We have 9 crystals that contain gallium and want one with a Young's modulus of 100 GPa, give or take 8 GPa. The Young's modulus is obtained from PBEsol calculations in VASP, for one candidate after another.

We already have the formation energy for each candidate from previous calculations:

```
candidate       structure  formation energy (eV/atom)
AlGa2F9             P-3m1                      −2.927
GaIn2Cu3O6          P-3m1                      −1.218
HfGaAu       half-Heusler                      −0.533
ScGa2InN4              Pm                      −0.712
Mg4GaCuO6            P2/m                      −2.217
Ga2In3As2P3          Imm2                      −0.237
YSc2GaN4             Cmmm                      −1.477
Ga2AsP             Pmn2_1                      −0.344
TiGa3N4             Pm-3m                      −0.495
```

In earlier results for crystals that contain gallium, candidates with a higher formation energy have mostly had a lower Young's modulus, which points the search in a useful direction.

For the first candidate, Mg4GaCuO6, the calculation gives 211 GPa. To bring the value down, we pick ScGa2InN4, whose formation energy of −0.712 eV/atom is higher. This yields 176 GPa. Too high. The next candidate, Ga2In3As2P3, has a higher formation energy (−0.237 eV/atom) and gives 90 GPa. The linear estimate from the last two results places the target near a formation energy of −0.292 eV/atom. The closest remaining candidate is Ga2AsP, at −0.344 eV/atom, which yields 119 GPa. There is no match, then. According to both the search rule and the results in hand, the crystal we want ought to have a formation energy somewhere between −0.344 eV/atom and −0.237 eV/atom. None of the untried candidates lies between those values. Of everything computed, Ga2In3As2P3 came closest, at 90 GPa.